I wanted to find the pressure at which La2AlRuO6 (P4/mmm) had a lattice parameter c of 7.644 Å, to within 0.008 Å, and ran PET-OMat-S calculations in UPET to find it. The calculations could only be run at 0, 3, 6, 9 and 12 GPa.

Starting at 0 GPa, I got 7.799 Å. With the result too high, I used the fact that pressure usually shortens the lattice parameters to pick the side of the next step. 3 GPa gave 7.756 Å. Drawing a straight line through the last two results put the target at roughly 10.8 GPa, so I ran the closest available setting, 12 GPa. It gave 7.646 Å. That matched the target of 7.644 Å within the tolerance, so I stopped.